My question here is which of 13 crystals that contain germanium reaches a minimum direct gap of 4.824 eV, with a tolerance of 0.200 eV. I answered it by calculating candidates one after another with PBE in Quantum ESPRESSO. The geometries come from an earlier relaxation with PBEsol. I list here the mean atomic mass of the candidates, a quantity already available for all of them.

```
candidate    structure  mean atomic mass (u)
Zr2SiGeO8        P-4m2                    34
Si3Ge4Sn         P-43m                    62
Si3GeO8             C2                    24
HfGeO4         P-42_1m                    53
ZrGeO4         P-42_1m                    38
SiGeO4           F-43m                    27
MgGeN2             R3m                    31
Si9Ge             Imm2                    33
Ca2GeO4          P-3m1                    31
CaAg2GeO4        I-42m                    49
GeSn3O8           C2/m                    46
SiGe5N8            I-4                    36
Ge2Bi2Te4Se         Cm                   128
```

Earlier results for crystals that contain germanium show that those with a higher mean atomic mass mostly have a smaller minimum direct gap. I use this to guide the choice of the next candidate.

I began with SiGeO4, for which the minimum direct gap comes out as 4.310 eV.

Too low. The next choice is therefore Si3GeO8, with a lower mean atomic mass of 24 u. Its result is 4.835 eV.

I stop here, since this crystal meets the target of 4.824 eV.